**Finding a chosen density in one of the crystals of three elements**

Which of 16 crystals of three elements has a density of 3.364 g/cm³, within 0.200 g/cm³? The density is calculated for one candidate at a time, with MACE-MPA-0+D3(BJ) in MACE. Already available for all candidates: the mean atomic mass.

\begin{tabular}{lr}
\hline
candidate & mean atomic mass (u) \\
\hline
Mg3CdO4 (Pm-3m) & 31.17 \\
Mo3Se2S4 (Cm) & 63.78 \\
In2SbP (P-4m2) & 95.59 \\
Si2CO6 (C2) & 18.24 \\
GeSn3O8 (C2/m) & 46.40 \\
W2SeS3 (Cm) & 90.47 \\
Ga5InP6 (Cm) & 54.11 \\
AlIn7N8 (Cm) & 58.92 \\
SrCa2Te3 (P-3m1) & 91.76 \\
Zr2SeS3 (P3m1) & 59.60 \\
Mo4Se7S (Cm) & 80.72 \\
Al2Ga3P5 (Cm) & 41.80 \\
SnSiO4 (P6\_3mc) & 35.13 \\
Al4GaN5 (Imm2) & 24.77 \\
MgSn5O6 (P4mm) & 59.49 \\
BiSb3Se6 (R3m) & 104.81 \\
\hline
\end{tabular}

For crystals of three elements, earlier results link mean atomic mass and density. A higher mean atomic mass mostly means a higher density. The next candidate is chosen on that basis. First: BiSb3Se6. Result: 6.517 g/cm³. That is too high. Next comes a crystal with a lower mean atomic mass: Ga5InP6, at 54.11 u. It gives 4.235 g/cm³. Linear estimate: mean atomic mass about 34.76 u. Closest left: SnSiO4, at 35.13 u. Value: 2.563 g/cm³. The two latest results on a straight line point to a mean atomic mass near 44.22 u. Of the remaining crystals, GeSn3O8 is closest, with 46.40 u. It gives 6.635 g/cm³. By a straight line through the last two points, the target lies at a mean atomic mass of about 37.35 u. The next pick is Al2Ga3P5 (41.80 u), which gives 3.436 g/cm³. This is the crystal the search was for. The search ends.